This page follows a search among 11 crystals that contain copper for a mean nearest-neighbour distance of 2.6573 Å, within 0.0300 Å. Each candidate gets its own rev-vdW-DF2 calculation in VASP. The known mean atomic mass of every candidate appears in the following table.

```json
[
  {"candidate": "CuS (rock salt)", "mean atomic mass (u)": 48},
  {"candidate": "CdCuAgGeTe4 (I-4)", "mean atomic mass (u)": 108},
  {"candidate": "CuBiH4 (Cmmm)", "mean atomic mass (u)": 46},
  {"candidate": "CuGeO3 (Pmma)", "mean atomic mass (u)": 37},
  {"candidate": "CuSe (wurtzite)", "mean atomic mass (u)": 71},
  {"candidate": "CuSn5O6 (P4mm)", "mean atomic mass (u)": 63},
  {"candidate": "CuO2 (Fmmm)", "mean atomic mass (u)": 32},
  {"candidate": "CuBiCl2O (Cmcm)", "mean atomic mass (u)": 72},
  {"candidate": "CuPd (CsCl type)", "mean atomic mass (u)": 85},
  {"candidate": "AlCuAg2 (P3m1)", "mean atomic mass (u)": 77},
  {"candidate": "ZnCuSn2O4 (P4mm)", "mean atomic mass (u)": 54}
]
```

For crystals that contain copper, earlier results link a higher mean atomic mass to a larger mean nearest-neighbour distance in most cases, and we pick candidates accordingly. We start with CuO2, which gives 1.8150 Å. Since the value is too low, we try CuPd, which has a higher mean atomic mass (85 u). It gives 2.5903 Å. Too low, so we pick CdCuAgGeTe4, with a higher mean atomic mass of 108 u, and get 2.6393 Å. So this crystal is the one we look for, found after three runs.